Among 9 crystals that contain aluminium, we search for one whose density equals 2.688 g/cm³ to within 0.200 g/cm³. Each candidate is calculated in turn with PBEsol in VASP. Each candidate's mean atomic mass, known beforehand, appears in the table below.

| candidate | structure | mean atomic mass (u) |
|---|---|---|
| Al3InAs4 | I-42m | 61.93 |
| LaAl4 | I4/mmm | 49.37 |
| AlInAu2S4 | P222_1 | 83.00 |
| ZnAl2S4 | spinel | 35.37 |
| Al2CuAu | P2/m | 78.62 |
| LaScAlInO6 | I-4 | 42.17 |
| AlGaCu2Se2O2 | C2 | 51.72 |
| AlCoCuAg | I-4m2 | 64.33 |
| LiScAl6 | Fm-3m | 26.72 |

Within crystals that contain aluminium, earlier results link a higher mean atomic mass to a higher density in most cases, which offers a guide for the search.

The search starts with Al3InAs4, whose density is found to be 4.269 g/cm³. Being above the target, this result leads us to AlGaCu2Se2O2, which has a lower mean atomic mass of 51.72 u. The calculation returns 5.472 g/cm³. Contrary to the expected tendency, AlGaCu2Se2O2 lies further from the target. The mean atomic mass alone does not decide the outcome, and we continue. Since the value is too high, we move to a crystal with a lower mean atomic mass, namely LiScAl6 at 26.72 u. Its result is 2.680 g/cm³. That crystal meets the target within the tolerance, so the search concludes here, having taken three runs.